Among 10 films with (010) faces, one with an ionisation energy within 0.20 eV of 4.55 eV is sought. Calculations with HSE06 in VASP are run for one candidate at a time. These calculations start from structures that had already been relaxed with PBEsol. Listed below is the band gap of the candidates, as found in earlier calculations.

| candidate | crystal structure | film | band gap (eV) |
|---|---|---|---|
| CdGeSnO4(010) | – | 10 Å, Ge at the surface | 2.5 |
| Ge3SnTe4(010) | Cm | 4.2 Å | 0.8 |
| HfTiO4(010) | P2_1/m | 5.8 Å | 5.9 |
| HfO2(010) | P2_1/c | 10.3 Å | 2.9 |
| TaVO5(010) | P2_1/m | 5.6 Å | 3.5 |
| ZnHg2Te2S(010) | Imm2 | 8.8 Å | 1.3 |
| ZrHfO4(010) | P2_1/m | 5.4 Å | 4.6 |
| HfSnS3(010) | Pnma | 5.5 Å | 2.4 |
| InTe(010) | C2/m | 4.4 Å | 1.3 |
| SrCl2(010) | – | 13 Å, Cl at the surface | 6.4 |

Within films with (010) faces, earlier results point to a higher ionisation energy for those with a larger band gap, in most cases. This serves as a guide in the search.

The first candidate is HfTiO4(010), and its ionisation energy comes out as 8.68 eV.

Since the value is above the target, a candidate with a smaller band gap is chosen: Ge3SnTe4(010), at 0.8 eV. Its result is 4.66 eV.

That makes it the crystal sought, and the search stops after two runs.